## The thickness of a film with (11-20) faces at which Al3Ni (R-3m) reaches a chosen surface energy

Using SevenNet-l3i5 as run in SevenNet, calculations are performed for Al3Ni (R-3m) at several values of the thickness of a film with (11-20) faces until its surface energy lies within 0.006 J/m² of 1.183 J/m². The calculations are possible at the settings 4.3, 5.7, 7.2 and 8.6 Å and at no others.

At 4.3 Å, the first run gives a value of 1.298 J/m². The search began at one of the two extreme settings, and the value obtained there was too high. This leaves only the settings on a single side as options, and 5.7 Å was run next. It gave 1.221 J/m².

The last step went in the right direction but not far enough, so the next run is made further on, at 7.2 Å. It gives 1.216 J/m². This moved towards the target without reaching it. Continuing in the same direction, a run at 8.6 Å gives 1.181 J/m². This result lies close enough to the target, so no further runs are needed.

All runs described in this section appear in the following table, listed in the sequence in which they were made.

```
thickness (Å),surface energy (J/m²)
4.3,1.298
5.7,1.221
7.2,1.216
8.6,1.181
```